For Ru (hcp), which pressure brings the elastic constant C13 to 205.0 GPa, within 1.0 GPa? We calculate it with PET-OMAD-S, using UPET. Any run has to use one of 0, 3, 6 and 9 GPa. Settings in between are not available.

The first calculation is at 0 GPa, and it gives 194.7 GPa.
The first run used a setting at the end of the range. Its result was too low. Only settings on one side remain. The next run uses 6 GPa. It gives 212.5 GPa.
A linear estimate through the last two runs points to about 3.5 GPa. We run the nearest setting, 3 GPa, and obtain 204.6 GPa.
The result matches 205.0 GPa within the tolerance, which ends the search after three runs.